Selecting from crystals that contain gallium by their transverse speeds of sound

The search concerns 8 crystals that contain gallium, and the goal is a transverse speed of sound of 2.668 km/s, within 0.070 km/s. With MACE-MPA-0 in MACE 0.3.16, the candidates are calculated one at a time.

For every candidate the mean atomic mass is known in advance. The values are given below.

```
candidate   structure  mean atomic mass (u)
AlGaIn2O6          R3                 42.23
GaFe2P           P2_1                 53.10
Sc3Ga2InN6         R3                 39.43
Ga2CuAuO4       P-6m2                 57.99
Al2GaInSe6         Cm                 71.23
LaSc2GaO6          R3                 39.45
Ta12GaGe3        Fm-3                153.69
GaTlTeSe           C2                120.17
```

Within crystals that contain gallium, earlier results show the transverse speed of sound mostly falling as the mean atomic mass rises, so that a higher mean atomic mass points to a lower transverse speed of sound. This guides the selection.

1. The first candidate is GaFe2P, whose transverse speed of sound comes out at 3.124 km/s.
2. With the last value too high, Al2GaInSe6 is taken next, as its mean atomic mass (71.23 u) is higher. The calculation yields 1.715 km/s.
3. A straight line through the last two results puts the target at a mean atomic mass of about 58.97 u. Of the crystals left, Ga2CuAuO4 comes nearest, at 57.99 u, and gives 2.394 km/s.

In this case the search yields no crystal that meets the requirement. According to the calculations and the rule that directed the choice of candidates, the mean atomic mass sought lies between 53.10 u and 57.99 u. None of the untried crystals has a value there. The closest of the results, 2.394 km/s, was obtained for Ga2CuAuO4 in the course of three runs.